Which of these 11 crystals of three elements has a bulk modulus of 63.3 GPa, to within 5.0 GPa? To find out, we calculate the bulk modulus for one candidate at a time, using PET-OMAD-S+D3(BJ) in UPET.

Here are the candidates together with their volumes per atom, taken from earlier calculations.

\begin{tabular}{lr}
\hline
candidate & volume per atom (Å³) \\
\hline
Zn3TeSe2 (P6\_3mc) & 23.4 \\
Al5InP6 (P3m1) & 20.7 \\
Al2SeS (P6\_3mc) & 21.9 \\
ZnGeN2 (R-3m) & 9.3 \\
ZnCd3Se4 (P2\_1) & 25.7 \\
Zn7Se3S4 (R3m) & 19.9 \\
Si5PbN8 (Pm) & 11.2 \\
GaAlSb2 (P-4m2) & 27.9 \\
HfSnCl8 (P-1) & 25.3 \\
As2Te2S (R3m) & 23.0 \\
WMo3S8 (P-6m2) & 16.3 \\
\hline
\end{tabular}

Among crystals of three elements, a larger volume per atom mostly goes together with a lower bulk modulus, as earlier results show. This gives us a useful hint for choosing the next candidate.

We begin the search with ZnCd3Se4. The result is 58.2 GPa.

Since the value is too low, a crystal with a smaller volume per atom is chosen next. This is HfSnCl8, with 25.3 Å³, and it gives 13.6 GPa.

The result for HfSnCl8 does not follow the rule of thumb and moves away from the target. So we should not rely on the volume per atom alone. The search continues. Since the value is too low, a crystal with a smaller volume per atom is chosen next. This is Zn7Se3S4, with 19.9 Å³, and it gives 75.0 GPa.

A straight line through the last two results puts the target at a volume per atom of about 20.9 Å³. Of the candidates left, Al5InP6 comes nearest, with 20.7 Å³, and it gives 84.3 GPa.

The result for Al5InP6 moved away from the target, against the rule of thumb. So the volume per atom is not all that matters here. We continue the search. To bring the value down, a crystal with a larger volume per atom is needed. As2Te2S, with a volume per atom of 23.0 Å³, gives 58.6 GPa.

We can stop here: this crystal meets the target of 63.3 GPa.